Target: a change in volume per atom of 1.645 %, within 0.200 %. Candidates: 11 chlorine-doped crystals. Each is calculated in turn with r2SCAN in VASP. From earlier calculations, the candidates have the following values of distance to the site's neighbours.

```json
[
  {"candidate": "TiWC2", "crystal structure": "R-3m", "defect": "Cl-doped, cell of 52 atoms", "mean distance to neighbours (Å)": 2.4843},
  {"candidate": "ZrSiS", "crystal structure": "P4/nmm", "defect": "Cl-doped, cell of 24 atoms", "mean distance to neighbours (Å)": 2.7707},
  {"candidate": "Ti5S8", "crystal structure": "C2/m", "defect": "Cl-doped, cell of 26 atoms", "mean distance to neighbours (Å)": 2.6153},
  {"candidate": "MnO", "crystal structure": "R-3m", "defect": "Cl-doped, cell of 28 atoms", "mean distance to neighbours (Å)": 2.4892},
  {"candidate": "Cd3SeS2", "crystal structure": "P3m1", "defect": "Cl-doped, cell of 24 atoms", "mean distance to neighbours (Å)": 2.7860},
  {"candidate": "ZrSeS", "crystal structure": "Imma", "defect": "Cl-doped, cell of 24 atoms", "mean distance to neighbours (Å)": 2.7339},
  {"candidate": "Mn2CrO4", "crystal structure": "C2/c", "defect": "Cl-doped, cell of 28 atoms", "mean distance to neighbours (Å)": 2.4449},
  {"candidate": "Na2Zn2O3", "crystal structure": "P4_32_12", "defect": "Cl-doped, cell of 28 atoms", "mean distance to neighbours (Å)": 2.3798},
  {"candidate": "Cd3Hg3Se4S2", "crystal structure": "P3m1", "defect": "Cl-doped, cell of 36 atoms", "mean distance to neighbours (Å)": 2.9311},
  {"candidate": "YS", "crystal structure": "rock salt", "defect": "Cl-doped, cell of 32 atoms", "mean distance to neighbours (Å)": 2.9040},
  {"candidate": "MgCd2Te2Se", "crystal structure": "P3m1", "defect": "Cl-doped, cell of 24 atoms", "mean distance to neighbours (Å)": 2.8247}
]
```

For chlorine-doped crystals, earlier results indicate that the change in volume per atom is mostly smaller where the distance to the site's neighbours is larger. The search uses this to decide which candidate to try.

1. The first candidate is Cl-doped Cd3SeS2. Its change in volume per atom is 2.429 %.
2. This is too high. The next candidate is Cl-doped YS, whose distance to the site's neighbours is larger, at 2.9040 Å. It gives 0.286 %.
3. A linear estimate from the last two results gives a distance to the site's neighbours of about 2.8292 Å. The nearest candidate left is Cl-doped MgCd2Te2Se (2.8247 Å). Result: 1.781 %.

That matches 1.645 %. Search done after three runs.